## Strain along [100] under uniaxial stress as a means to set the volume per atom of FeClO (P2/c)

This search seeks the strain along [100] under uniaxial stress at which the volume per atom of FeClO (P2/c) equals 15.973 Å³ within 0.005 Å³, computed with rev-vdW-DF2 in VASP 6.6.1. The accessible settings are restricted to -1, -0.5, 0, +0.5 and +1 %.

At 0 %, the result is 15.926 Å³. The current value is too low, and stretching a crystal usually gives it more volume. The search therefore moves to +1 %, with 15.973 Å³. This meets the target of 15.973 Å³ within tolerance, ending the search after two runs.